Finding the biaxial strain in the (001) plane that gives AlGaIn2As3P (Cm) the wanted volume per atom

Goal: find the biaxial strain in the (001) plane at which the volume per atom of AlGaIn2As3P (Cm) reaches 25.0 Å³, within 0.1 Å³. Calculations with PBEsol in the unnamed code answer this. We can run at -1.2, 0, +1.2 and +2.4 %, nothing in between.

A first calculation at -1.2 % yields 24.3 Å³. Stretching a crystal usually gives it more volume. With the current value too low, that points to 0 %, which gives 24.6 Å³. Following a straight line through the last two runs, about +1.6 % should hit the target. At +1.2 %, the nearest setting available, the result is 25.0 Å³. This is within the tolerance, so the search ends.